Among 11 crystals of space group P-6m2, the target is a density of 9.2 g/cm³ to within 0.2 g/cm³. Calculations use LDA in SIESTA and treat one candidate at a time.

The mean atomic mass of each candidate is already known and listed below.

| candidate | mean atomic mass (u) |
|---|---|
| WMoTe4 | 131.7 |
| SiSn | 73.4 |
| BePbN2 | 61.1 |
| ScGa3N4 | 38.8 |
| TaNbW2Se4S4 | 90.5 |
| TaNb3N4 | 64.5 |
| NiIr3 | 158.8 |
| TaAlTe4 | 119.7 |
| ZnHgS2 | 82.5 |
| TaPBr | 97.3 |
| Al2CuAgO4 | 36.2 |

For crystals of space group P-6m2, earlier results indicate that the density is mostly higher where the mean atomic mass is higher. The choice of candidates follows this trend.

For ZnHgS2, the first candidate, the density comes out at 6.3 g/cm³. Since the value is below the target, the next candidate has a higher mean atomic mass: TaAlTe4 at 119.7 u, giving 7.7 g/cm³. That is too low, so a crystal with a higher mean atomic mass comes next: WMoTe4, with a mean atomic mass of 131.7 u. It gives 9.1 g/cm³. This crystal fits the requirement within the tolerance, which completes the search after three runs.